Which of the crystals that contain oxygen comes closest to the wanted effective electron mass

The goal is an effective electron mass of 0.62 mₑ, within 0.03 mₑ, among 14 crystals that contain oxygen. The candidates are calculated one by one with LDA in VASP. The geometries were taken from an earlier relaxation with PBEsol.

Earlier calculations already give the minimum direct gap of each candidate, as listed in the table below.

| candidate | structure | minimum direct gap (eV) |
|---|---|---|
| Ca2LaNbO6 | Pmm2 | 2.5 |
| ZnSnO3 | R32 | 1.3 |
| ScAlIn2O6 | R3 | 3.0 |
| Lu2MgHfO6 | R3 | 4.5 |
| ScAgO2 | R3m | 1.9 |
| ZrHf3O8 | I-42m | 4.3 |
| Cu4SO | P-43m | 1.2 |
| SnO2 | P2_1/c | 0.5 |
| Sr4SnPbO8 | C2/m | 2.2 |
| LaYAl2O6 | I-42m | 3.6 |
| HfWO5 | Pmn2_1 | 1.0 |
| Zr2SnO6 | C2 | 3.7 |
| HfSnPb2O6 | P4/m | 2.3 |
| LuTaO4 | Pmn2_1 | 4.5 |

The choice is guided by a pattern seen in earlier results for crystals that contain oxygen: a larger minimum direct gap mostly comes with a larger effective electron mass.

A first calculation for ZrHf3O8 gives an effective electron mass of 0.78 mₑ. The target lies below this value. The next crystal should have a smaller minimum direct gap, and LaYAl2O6, at 3.6 eV, is chosen. Its result is 0.64 mₑ. This crystal therefore fulfils the search, which ends after two runs.